Among 11 crystals of space group P6_3/mmc, the aim is to find one with a quasiparticle mass enhancement of 1.360, within 0.020. The quasiparticle mass enhancement is calculated with PBEsol+DMFT in w2dynamics 1.1.5 on the bands of Quantum ESPRESSO 7.5, one candidate at a time. Before these calculations, all structures had been relaxed with r2SCAN. The calculations assume a paramagnet at 600 K.

Previous calculations have determined the maximum lasting d-shell moment of all candidates. The table gives these results.

| candidate | max. lasting moment of a d shell (μB) |
|---|---|
| NiCu3 | 0.2 |
| Ta2Al3Ni | 0.0 |
| Ru3W | 0.1 |
| Ti2SiN | 0.1 |
| Co3Si | 0.3 |
| MoC | 0.1 |
| MoN | 0.1 |
| ZrInNi2 | 0.1 |
| Ti3Ag | 0.4 |
| Ti3GeC2 | 0.1 |
| Ni3Sn | 0.1 |

In crystals of space group P6_3/mmc, the quasiparticle mass enhancement has mostly increased with the maximum lasting d-shell moment in earlier results. The search relies on this tendency when choosing candidates.

The first candidate is MoN. Its quasiparticle mass enhancement comes out as 1.111.

This result is too low. A crystal with a larger maximum lasting d-shell moment is taken next. This is NiCu3, with a maximum lasting d-shell moment of 0.2 μB, and it gives 1.359.

This is the crystal that was looked for. No further candidate needs to be examined.